Identification of a crystal with a specified shear modulus among crystals that contain chromium

The objective was a shear modulus of 118.88 GPa, within 4.00 GPa, from one of 14 crystals that contain chromium. Candidates were calculated one after another in SevenNet with SevenNet-l3i5. Earlier calculations had given the following values of mean nearest-neighbour distance for the candidates.

| candidate | mean nearest-neighbour distance (Å) |
|---|---|
| MnCrAs2 (Pmc2_1) | 2.3871 |
| Cr2CN (P4/mmm) | 2.0570 |
| ZrHfCrN3 (P3m1) | 2.1708 |
| Rb2KCrF6 (Fm-3m) | 2.2615 |
| MnCrB8 (P2/m) | 1.7883 |
| CrMoSiC (R3m) | 2.1700 |
| Cr3Fe3Ge2 (Amm2) | 2.4524 |
| CrMoN2 (Cm) | 2.0608 |
| Cr2AlAs (P2_1) | 2.4319 |
| Cr4FeCoB4 (P4/m) | 2.0352 |
| ZnCr4SnC2 (P-6m2) | 2.1779 |
| TaCrC2 (R-3m) | 2.1170 |
| Cr2Ga (I4/mmm) | 2.4664 |
| Cr2FeCoMo2B4 (P2/m) | 2.0791 |

The candidates were ordered using a trend found in earlier results for crystals that contain chromium: those with a larger mean nearest-neighbour distance mostly had a lower shear modulus. A first calculation for MnCrB8 returned 134.51 GPa. Too high. The next candidate, Cr4FeCoB4, had a larger mean nearest-neighbour distance (2.0352 Å) and gave 131.53 GPa. With the result too high, the search moved to a larger mean nearest-neighbour distance: Cr2FeCoMo2B4 (2.0791 Å), which gave 118.91 GPa. The requirement was met, and no further crystals were examined.